## Finding the pressure that gives Al2Cu (I4/mcm) a target basal-plane thermal expansion coefficient at 300 K

This work finds, by PET-OMAD-S calculations with UPET, the pressure for which the basal-plane thermal expansion coefficient at 300 K of Al2Cu (I4/mcm) equals 12.36 ×10⁻⁶/K to within 0.30 ×10⁻⁶/K. We considered exclusively the values 0, 1.5, 3 and 6 GPa.

Starting from 1.5 GPa, the result is 16.31 ×10⁻⁶/K. Above target after one run, the search continues at 0 GPa, with a result of 17.31 ×10⁻⁶/K. Linear estimation from the last two points suggests about 7.4 GPa, so 6 GPa is run next, yielding 12.19 ×10⁻⁶/K. Since this matches the target of 12.36 ×10⁻⁶/K within the tolerance, no further runs are needed.